### Finding the thickness of a film with (110) faces that gives ZrN (rock salt) a chosen surface energy

The thickness of a film with (110) faces is adjusted until the surface energy of ZrN (rock salt) lies within 0.01 J/m² of 2.66 J/m². Each run uses PBE as implemented in VASP. The calculations are available only at the following settings: 4.9, 6.5, 8.1 and 9.8 Å.

The first run, at 9.8 Å, gives 2.50 J/m². The first run was made at an extreme setting. Its result was too low. This left only the settings on one side as candidates. The next choice was 6.5 Å, which gave 2.62 J/m². The result moved toward the target without reaching it. A run further along, at 4.9 Å, gives 2.66 J/m². With 2.66 J/m² at 4.9 Å, the target is reached. This took three runs.